# Finding a crystal with a specified band gap among crystals that contain oxygen

Which of 11 crystals that contain oxygen has a band gap of 1.34 eV, within 0.20 eV? This was determined by calculating the band gap of one candidate at a time in Quantum ESPRESSO with PBEsol.

From earlier calculations, formation energy is available for every candidate and is given in the table below.

| candidate | formation energy (eV/atom) |
|---|---|
| Zn2GeO4 (spinel) | -1.5700 |
| Ca2TaGaO6 (I4/m) | -2.8451 |
| TaW2O8 (Amm2) | -2.4151 |
| LiNbO3 (C2/m) | -2.6053 |
| ZrHfTiMoO8 (P2) | -2.9432 |
| BaSrHfTiO6 (Pmm2) | -3.3477 |
| LiInO (P4/mmm) | -1.1650 |
| SrZnSO (Cmcm) | -1.8474 |
| LaScHf2O7 (C2) | -3.4968 |
| NaSbO3 (cubic perovskite) | -1.4725 |
| HfSnPb2O6 (I4/m) | -2.0311 |

Earlier results for crystals that contain oxygen indicate that those with a higher formation energy mostly have a smaller band gap, and the choice was guided by this. The search begins with BaSrHfTiO6. Its band gap comes out as 2.55 eV. Too high a value is obtained, so the search moves to a higher formation energy. Ca2TaGaO6, at -2.8451 eV/atom, gives 4.37 eV. Contrary to the rule of thumb, Ca2TaGaO6 moved the result away from the target. Formation energy alone does not decide the outcome, and the search goes on. As the result is above the target, NaSbO3 was chosen next for its higher formation energy (-1.4725 eV/atom). This gives 0.00 eV. A straight line through the last two results puts the target at a formation energy of about -1.8934 eV/atom. Of the remaining candidates, SrZnSO comes nearest (-1.8474 eV/atom), and it gives 2.31 eV. A linear estimate from the last two results places the target near a formation energy of -1.6900 eV/atom. The closest remaining candidate is Zn2GeO4, at -1.5700 eV/atom, which gives 1.47 eV. This is therefore the crystal that was being looked for, with the target of 1.34 eV met within tolerance.